The aim is to find the biaxial strain in the (100) plane at which the minimum direct gap of ZnCdW2O8 (P2) reaches 2.860 eV, within 0.007 eV. Calculations with PBEsol in GPAW are used to answer this. The choice is limited to -1.5, 0, +1.5 and +3 %, because runs were possible only at these settings.

The first run, at 0 %, gives 2.906 eV. Too high so far, and with only one run the direction is not known. A second run at +3 % gives 2.804 eV. A linear estimate from the last two runs puts the target at about +1.4 %, so the next run is at +1.5 %, the nearest setting available. It gives 2.857 eV. This is within the tolerance, so the search ended after three runs.

All of these runs are collected in the following table in the order they were carried out.

| strain (%) | minimum direct gap (eV) |
|---|---|
| 0 | 2.906 |
| 3 | 2.804 |
| 1.5 | 2.857 |